# Selecting one of the films with (010) faces by electron affinity

The aim was to find, among 11 films with (010) faces, one whose electron affinity is 3.1 eV to within 0.1 eV. I used r2SCAN in the unnamed code and calculated one candidate at a time. Values of the band gap from earlier calculations are available for all candidates. They are listed here.

| candidate | crystal structure | film | band gap (eV) |
|---|---|---|---|
| Cd2HgSeS2(010) | Cm | 8.3 Å | 1.6 |
| Zn2CdHg2Te5(010) | Imm2 | 6.7 Å | 1.3 |
| YCN(010) | C2/m | 7.4 Å | 0.5 |
| Mg2ZnHgO4(010) | Amm2 | 15.9 Å | 0.8 |
| NaHO(010) | P2_1/m | 11.8 Å | 3.2 |
| AlGa2In2P5(010) | Cm | 6.0 Å | 0.8 |
| Al2GaAsP2(010) | Imm2 | 9.8 Å | 1.2 |
| AlGa3P2N2(010) | Cm | 5.3 Å | 1.2 |
| Cd2Hg3Te3Se2(010) | Cm | 6.9 Å | 1.3 |
| Mg2ZnSi3N6(010) | Cm | 9.2 Å | 1.8 |
| ZnCdO2(010) | Pmn2_1 | 6.1 Å | 0.2 |

For films with (010) faces, earlier results indicate that a larger band gap mostly goes with a smaller value of electron affinity, and I chose the candidates with this in mind.

My first calculation was for AlGa3P2N2(010). The result is 4.3 eV. The result lies above the target, so the next candidate was Mg2ZnSi3N6(010), with a larger band gap of 1.8 eV. Its result is 3.1 eV. I therefore take this crystal as the answer to the search, after two runs in total.